The task is to find, among 10 crystals that contain scandium, a crystal whose volume per atom is 12.52 Å³ to within 0.60 Å³. Candidates are computed one by one with PBE in CP2K 2026.2.

As a guide, the following table lists the mean atomic mass of each candidate, which is known beforehand.

```
candidate	mean atomic mass (u)
Sc3PbB (Pm-3m)	70.58
LaScSi (I4/mmm)	70.65
Ba3Sc2S6 (I4/mmm)	63.11
Sc3GaIn2N6 (Cm)	43.19
ScCd2CuS4 (I-42m)	57.70
Ca2ScNbO6 (I4/m)	31.40
Cs3ScI6 (Fm-3m)	120.51
ScAl2In2N5 (R3m)	39.86
ScGa5Co (P4/mmm)	64.64
YScAlInN4 (Pmm2)	41.46
```

Among crystals that contain scandium, a higher mean atomic mass has mostly gone together with a larger volume per atom in earlier results, and we use this to choose.

The search begins with LaScSi, which gives 25.59 Å³. To bring the value down, we pick Sc3GaIn2N6, whose mean atomic mass of 43.19 u is lower. This yields 14.61 Å³. The linear estimate from the last two results places the target near a mean atomic mass of 37.96 u. The closest remaining candidate is ScAl2In2N5, at 39.86 u, which yields 13.64 Å³. The value exceeds the target, so we turn to a crystal with a lower mean atomic mass. For Ca2ScNbO6, at 31.40 u, the result is 12.70 Å³. This is the crystal we were looking for, and the search ends here.